A target formation energy among crystals of three elements

Among 9 crystals of three elements, the search looks for one with a formation energy of -1.035 eV/atom, within 0.100 eV/atom. Each candidate is calculated separately with LAK in VASP.

The table below gives the known mean atomic mass for every candidate.

| candidate | structure | mean atomic mass (u) |
|---|---|---|
| TiTa2Mo3 | P4/mmm | 116 |
| Zr5C2N3 | P-6m2 | 52 |
| BaTiO3 | P3m1 | 47 |
| Pb4TeSe3 | Pm-3m | 149 |
| TaW2Mo | F-43m | 161 |
| Ni2RuSi6 | P-3m1 | 43 |
| TaWC2 | Pmm2 | 97 |
| CaZnO2 | I4_1/amd | 34 |
| MgTi2O5 | Cmcm | 25 |

The choice of candidate follows a trend from earlier results for crystals of three elements: where the mean atomic mass is higher, the formation energy is mostly higher as well. Calculation of CaZnO2 comes first and gives -2.425 eV/atom. To raise the result, the search moves to a higher mean atomic mass, choosing TaWC2 (97 u). Its result is -0.145 eV/atom. The result is too high, so the next candidate has a lower mean atomic mass: Zr5C2N3, with 52 u. It gives -0.975 eV/atom. The value meets the target -1.035 eV/atom within the tolerance, so this crystal is the result of the search.